Tuning the lattice parameter a of CdHg3SeS3 (Amm2) by share of Hg replaced by Mg

The lattice parameter a of CdHg3SeS3 (Amm2) should come to 4.1446 Å, within 0.0080 Å. I search over the share of Hg replaced by Mg, with r2SCAN in VASP. I can only run the calculation at 0, 33.3, 66.7 and 100 %.

The first run, at 100 %, gives 4.0843 Å. Since the first run sat at an extreme setting and gave too low a value, only one direction is left to search. The next run used 33.3 %. It gave 4.1917 Å. The last two points, joined by a straight line, put the target near 63 %. Closest available: 66.7 %. It gives 4.1472 Å. 66.7 % meets the target with 4.1472 Å. I needed three runs.